Among 10 crystals that contain tellurium, one with a longitudinal speed of sound of 3.592 km/s to within 0.050 km/s is sought. Candidates are calculated one after another, using MACE-MPA-0 in MACE 0.3.16. Earlier calculations give the following values of mean nearest-neighbour distance for the candidates.

<table>
<tr><th>candidate</th><th>structure</th><th>mean nearest-neighbour distance (Å)</th></tr>
<tr><td>NaGa2AgTe4</td><td>I-4</td><td>2.736</td></tr>
<tr><td>Hg4Te2SeS</td><td>R3m</td><td>2.729</td></tr>
<tr><td>MgFeTe2</td><td>P-4m2</td><td>2.694</td></tr>
<tr><td>La4TeS3O4</td><td>Cm</td><td>2.349</td></tr>
<tr><td>PdPt3Te5Se3</td><td>R3</td><td>2.667</td></tr>
<tr><td>RbKTe3</td><td>Cmc2_1</td><td>3.189</td></tr>
<tr><td>Co3CuTe4</td><td>P2/m</td><td>2.628</td></tr>
<tr><td>ZnCuTeS</td><td>R3m</td><td>2.374</td></tr>
<tr><td>Zn3Te2Se</td><td>P3m1</td><td>2.586</td></tr>
<tr><td>Mg4Zn3HgTe6Se2</td><td>Cm</td><td>2.653</td></tr>
</table>

Earlier results show that for crystals that contain tellurium the longitudinal speed of sound is mostly lower when the mean nearest-neighbour distance is larger. The choice of candidates follows this trend.

The search begins with Co3CuTe4, which gives 3.948 km/s. Since the value exceeds the target, the search moves to a larger mean nearest-neighbour distance and takes NaGa2AgTe4 (2.736 Å). Its result is 2.900 km/s. The last two results, taken on a straight line, reach the target at a mean nearest-neighbour distance of approximately 2.665 Å. The candidate closest to this value is PdPt3Te5Se3 (2.667 Å), for which the result is 3.396 km/s. A linear estimate from the last two results puts the target near a mean nearest-neighbour distance of 2.640 Å. The nearest remaining candidate is Mg4Zn3HgTe6Se2 (2.653 Å), which yields 3.578 km/s. This meets the target within the tolerance, and the crystal sought is thus identified.